On the pressure required for a target change in volume per atom in BeAl (WC type)

At which pressure the change in volume per atom of BeAl (WC type) reaches −10.0 %, within 0.4 %, is determined below by a series of SevenNet-0 calculations in SevenNet. The available runs are restricted to the settings 4, 8, 12 and 16 GPa.

A first calculation at 4 GPa gives −2.8 %.
Because the initial run was made at the extreme setting and its value was too high, the search could continue in one direction only. At 8 GPa the value is −5.3 %.
The last two results, joined by a straight line, reach the target at roughly 15.5 GPa. At 16 GPa, the nearest available setting, the result is −10.1 %.
The value is within the tolerance of the target, so the search stops here, after three runs in total.